The task is to locate the pressure for which the minimum direct gap of BAs (zinc blende) equals 3.343 eV, with a tolerance of 0.004 eV. All runs use PBE in FLEUR. The calculations start from structures previously relaxed with PBEsol. Calculations are available only at 0, 2.5, 5, 7.5 and 10 GPa, so the question can be answered only for these settings.

The first run, at 0 GPa, gives 3.281 eV. Because the opening run at the extreme end of the range already produced a value below the target, the search could move in one direction only. At 2.5 GPa the result was 3.303 eV. The last two runs, joined by a straight line, point to roughly 7.0 GPa. Since 7.5 GPa is the nearest setting available, it is calculated next and gives 3.343 eV. With this value inside the tolerance, no further runs are needed.